Calculations with HSE06+BSE in VASP 6.6.1 are made one candidate at a time, to find which of 11 crystals that contain oxygen has a refractive index at 589 nm with excitons of 2.19, within 0.02. Before these calculations, the crystal structures had been relaxed with r2SCAN. Previous calculations supply the energy of the first bright exciton for all of the candidates, collected here.

| candidate | structure | first bright exciton (eV) |
|---|---|---|
| Sr2NbInO6 | Fm-3m | 4.775 |
| CO2 | P4_12_12 | 8.252 |
| ZrSiO4 | I4_1/amd | 5.810 |
| Sc2Si2O7 | C2/m | 5.809 |
| MgZrTiO5 | Cmc2_1 | 4.068 |
| NbInO4 | C2/m | 4.567 |
| TeSeO4 | Ima2 | 3.671 |
| NaNbO3 | R-3 | 4.564 |
| Mg2TiSnO6 | R3 | 4.134 |
| LiAlO2 | I-42d | 6.226 |
| LiTaO3 | cubic perovskite | 4.230 |

A useful pattern holds for crystals that contain oxygen in earlier results: a higher energy of the first bright exciton mostly comes with a lower refractive index at 589 nm with excitons.

1. Starting with LiAlO2, the calculation gives 1.70.
2. Below the target, then. Next in line is TeSeO4, chosen for its lower energy of the first bright exciton of 3.671 eV, and it gives 2.32.
3. Going by a straight line through the last two results, the target should sit at an energy of the first bright exciton of about 4.207 eV. Next comes LiTaO3 (4.230 eV), giving 2.29.
4. Joining the last two results with a straight line points to an energy of the first bright exciton of roughly 6.093 eV. That makes ZrSiO4, with 5.810 eV, the next choice. It returns 2.04.
5. By a linear estimate from the last two results, the target lies near an energy of the first bright exciton of 4.862 eV. The closest remaining candidate is Sr2NbInO6, at 4.775 eV, which yields 2.19.

This is the crystal the search was looking for, found after five runs.